To establish the biaxial strain in the plane normal to [111] that gives Cu3N (Pm-3m) a pressure of −1.3 GPa (tolerance 0.1 GPa), a series of LDA calculations was performed with the unnamed plane-wave code. Runs are available at +0.5, +1, +1.5, +2 and +2.5 % and at no other settings.

We began at +1.5 %, which yielded −1.0 GPa. The current result was too high, and given that stretching a crystal lowers the pressure in it, the appropriate next setting was +2.5 %. This run returned −1.6 GPa.

The last two results, joined by a straight line, point to about +2.00 %. A calculation at the nearest available setting, +2 %, gave −1.3 GPa. With this value inside the tolerance, the search was concluded.